PBEsol calculations in the unnamed plane-wave code, one candidate at a time, are used to find which of 9 crystals of space group P-3m1 reaches a density of 1.8 g/cm³ within 0.3 g/cm³. The table gives the known mean atomic mass of every candidate.

| candidate | mean atomic mass (u) |
|---|---|
| Ru | 101.1 |
| Mg | 24.3 |
| Al3Ni2 | 39.7 |
| La2S3 | 74.8 |
| MoS2 | 53.4 |
| In2O3 | 55.5 |
| CaMn2P2 | 42.4 |
| PtSb | 158.4 |
| AlNi2 | 48.1 |

The choice is guided by earlier results for crystals of space group P-3m1: those with a higher mean atomic mass mostly have a higher density.

The calculation begins with PtSb and yields 12.8 g/cm³. The value is too high. Al3Ni2, with a lower mean atomic mass (39.7 u), gives 4.9 g/cm³. This is too high, so a crystal with a lower mean atomic mass follows: Mg (24.3 u), giving 1.7 g/cm³. This crystal meets the target of 1.8 g/cm³, ending the search after three runs.